The aim was to find, among 11 crystals of three elements, one whose volume per atom is 11.4 Å³ to within 0.6 Å³, calculating candidates one after another with PBE in VASP.

The candidates and their known mean atomic mass are as follows.

| candidate | structure | mean atomic mass (u) |
|---|---|---|
| ZrTa3N4 | Pm-3m | 86.3 |
| NbBiF | Pmmm | 107.0 |
| Zn2SnN2 | I4/mcm | 55.5 |
| Al3Ga2P5 | I-4m2 | 37.5 |
| NaBI4 | P4/mmm | 90.2 |
| MgCd2Se3 | P-4m2 | 81.0 |
| CaCu3C2 | P4/mmm | 42.5 |
| Zr2TiS4 | P6/mmm | 51.2 |
| TmHgCl | P4/nmm | 135.0 |
| CaLiF3 | P4/mbm | 20.8 |
| Y3AlN4 | Fmm2 | 43.7 |

Among crystals of three elements, a higher mean atomic mass has mostly gone with a larger volume per atom in earlier results, and this guides which candidate to try.

A first calculation for TmHgCl yields a volume per atom of 23.7 Å³. The value is above the target, and the next candidate therefore has a lower mean atomic mass. For MgCd2Se3, with 81.0 u, the result is 27.3 Å³. The outcome for MgCd2Se3 runs against the rule of thumb, showing that the mean atomic mass does not account for everything. The search continued. Since the result is too high, we chose CaLiF3, whose mean atomic mass is lower at 20.8 u, and obtained 11.0 Å³. With this the target of 11.4 Å³ is met within the tolerance, and this crystal is the answer.